At which share of Nb replaced by V does the lattice parameter b of Nb2O5 (C2/c) reach 4.8752 Å, within 0.0010 Å? This is answered with PBEsol calculations in the unnamed plane-wave code. Runs are available only at 0, 5, 8.33 and 12.5 %.

Starting at 0 %, the calculation gives 4.8866 Å.

Run one sat at the edge of the available settings and came out too high. With one side left to search, 8.33 % is next. Result: 4.8676 Å.

A straight line through the last two runs reaches the target at about 5.0 %. The nearest available setting, 5 %, gives 4.8752 Å.

This meets the target of 4.8752 Å within tolerance, so no further runs are needed.

All runs described above are listed below in the order performed.

| share replaced (%) | b (Å) |
|---|---|
| 0 | 4.8866 |
| 8.33 | 4.8676 |
| 5 | 4.8752 |